Among 13 crystals that contain indium, is there one whose Debye temperature comes to 567.51 K, within 10.00 K? The Debye temperature of each candidate is worked out in turn, using PET-MAD-S 1.6 in UPET. For every candidate, the mean atomic mass is known in advance:

| candidate | mean atomic mass (u) |
|---|---|
| Ga2InP3 (P3m1) | 57.9 |
| Al3InSb2As2 (Pmm2) | 73.6 |
| InAs (NiAs type) | 94.9 |
| Ga3In2P5 (Cm) | 59.4 |
| GaInCdS4 (Ama2) | 60.7 |
| ScIn3N4 (Pm-3m) | 55.7 |
| InRh (CsCl type) | 108.9 |
| Sc6GaInN8 (Fmm2) | 35.4 |
| Al2In3Sb4P (R3m) | 91.6 |
| InPd7 (Fm-3m) | 107.5 |
| Al3InSbP3 (Pmm2) | 51.3 |
| Ga2InAsP2 (I-4m2) | 65.2 |
| Ba2TaInO6 (P4/mmm) | 66.6 |

Previous results for crystals that contain indium suggest a useful rule: where the mean atomic mass is higher, the Debye temperature is mostly lower. The search makes use of this. The search opens with GaInCdS4, and the result is 240.70 K. That is too low, so the next candidate should have a lower mean atomic mass: Sc6GaInN8, with 35.4 u. It gives 561.04 K. This crystal is the one the search set out to find.